For NiPtSiGe (Pm), which pressure gives a lattice parameter c of 5.9268 Å, within 0.0090 Å? Each run is a PBE calculation in VASP. Only the following settings are available: 0, 5, 10 and 15 GPa.

Start at 0 GPa. Result: 5.9981 Å.

Because pressure usually shortens the lattice parameters and the current value is too high, the next setting to try is 5 GPa. This yields 5.9278 Å.

The tolerance is met. The search stops here.